Calculations with PBEsol in VASP determine the strain along [0001] under uniaxial stress at which the density of GePb2C (R3m) comes to 8.390 g/cm³, within 0.005 g/cm³. Calculations are available only at -1.5, -0.75, 0, +0.75 and +1.5 %.

At 0 %, the first result is 8.367 g/cm³.

So far the value is too low, and stretching a crystal usually lowers its density. This points to -0.75 %, which gives 8.391 g/cm³.

With 8.391 g/cm³ at -0.75 %, the target is reached after two runs.